We searched 9 crystals of three elements for a minimum direct gap of 5.077 eV within 0.100 eV, running DSH in VASP on one candidate at a time. The structures had been relaxed beforehand with PBEsol.

Each candidate's mean atomic mass, known beforehand, is listed here.

| candidate | structure | mean atomic mass (u) |
|---|---|---|
| Zr2N2O | I4/mmm | 45 |
| Al2GaSb3 | Imm2 | 81 |
| Al2GaAs3 | Imm2 | 58 |
| ScGaN2 | Pmc2_1 | 36 |
| ScNbO4 | Cmmm | 34 |
| NbAlO4 | P2_12_12 | 31 |
| ScAlN2 | Pmc2_1 | 25 |
| Al2GaP3 | Imm2 | 36 |
| GaBN2 | P3m1 | 27 |

For crystals of three elements, a higher mean atomic mass had mostly come with a smaller minimum direct gap in earlier results, so the search followed that trend. We started with Zr2N2O, which gave 3.710 eV. To bring the value up, we picked GaBN2, with a lower mean atomic mass of 27 u, and obtained 5.231 eV. A straight line through the last two results put the target at a mean atomic mass of about 29 u. Of those left, NbAlO4 came nearest, at 31 u, and gave 4.859 eV. The results from three runs and the search rule narrowed the mean atomic mass of the wanted crystal to between 27 u and 31 u. No untried candidate fell inside those bounds, so the search ended without a find. The closest value obtained was 5.231 eV, for GaBN2.